### Finding the share of F replaced by Cl that gives InHF2 (P4/mmm) the wanted density

For InHF2 (P4/mmm), we want the share of F replaced by Cl at which its density equals 3.703 g/cm³ within 0.030 g/cm³. Runs with PBE in GPAW 26.7.0 settle this. Only the settings 0, 25, 50, 75 and 100 % were available for the calculations.

At 25 %, the first calculation gives 3.635 g/cm³. That is too low, and one run does not tell us which way to go, so a second run follows at 0 %. It gives 3.806 g/cm³. Neither 0 % nor 25 % brings the result within the tolerance, although the target of 3.703 g/cm³ lies between the two, and no setting sits between them. The best we can do is 25 %, which gives 3.635 g/cm³. Drawing a straight line between the two results, the target would be reached at about 15 %.